## Biaxial strain in the (001) plane as a means of setting the density of TaNb5Al4Mo6 (C2)

The question taken up next concerns TaNb5Al4Mo6 (C2): which biaxial strain in the (001) plane gives it a density of 8.70 g/cm³, to within 0.03 g/cm³? It is settled by calculations with PBE in VASP 6.6.1. Calculations are available at -2.4, -1.2, 0, +1.2 and +2.4 % and at no other settings.

The search opens with a run at 0 %, which gives 8.42 g/cm³. The value so far is too low. Since stretching a crystal usually lowers its density, the next setting is -1.2 %, which gives 8.56 g/cm³.

Drawing a straight line through the two latest points, one expects the target at roughly -2.4 %. At -2.4 %, the nearest setting available, the calculation gives 8.70 g/cm³. The target of 8.70 g/cm³ is thereby met within the tolerance, after three runs in all.